**Finding the biaxial strain in the plane normal to [001] that gives Be2Si (Fm-3m) the pressure I want**

Which biaxial strain in the plane normal to [001] brings the pressure of Be2Si (Fm-3m) to 2.1 GPa, within 0.1 GPa, can be answered with PBEsol calculations in the unnamed plane-wave code, and that is what was done here. Keep in mind that the available settings are limited to -2.11, -0.83, +0.87 and +0.93 %.

Starting at -0.83 %, the calculation yields 0.7 GPa. Because stretching a crystal lowers the pressure in it, a result that is too low points toward -2.11 %. Running that setting gives 2.1 GPa. That falls within the tolerance, so no further runs are needed.